### Worked solution: a target minimum direct gap among crystals of space group Cm

Here I look among 8 crystals of space group Cm for one with a minimum direct gap of 1.19 eV within 0.10 eV, calculating each candidate in turn with WC in SIESTA. All structures were first relaxed with r2SCAN, and I used them as they were. I use the known mean atomic mass of the candidates, given in the following table.

```
candidate      mean atomic mass (u)
HfGa4Si2GeO14                 36.83
Sc4HfSi2GeO14                 32.32
Y2AlGa3N6                     41.50
Ga3SbN4                       48.37
HfIn4Si2GeO14                 45.03
AlGa2InP4                     50.64
HfAl4Si2GeO14                 29.05
TaNb3N4                       64.46
```

Earlier results for crystals of space group Cm show that those with a higher mean atomic mass mostly have a smaller minimum direct gap. I use this to choose the next candidate.

For HfGa4Si2GeO14, my first candidate, I obtain 2.75 eV.

To bring the value down I need a higher mean atomic mass, so I calculate AlGa2InP4 (50.64 u) and find 1.10 eV.

This crystal meets the requirement, and the search ends.